# Which share of Ga replaced by In gives GaS (R-3m) the wanted lattice parameter b

Question: which share of Ga replaced by In brings the lattice parameter b of GaS (R-3m) to 3.8800 Å, within 0.0100 Å? Method: r2SCAN+D3(BJ) in VASP. No setting other than 0, 25, 50, 75 and 100 % is open for a run.

At 50 %, the first result is 3.7056 Å.

This is too low. One run does not show which way to go, so a second run is made at 25 %. It gives 3.6468 Å.

The value moved away from the target. The search turns to 100 %, on the other side. The result is 3.8760 Å.

The search ends here, after three runs. The result is within the tolerance.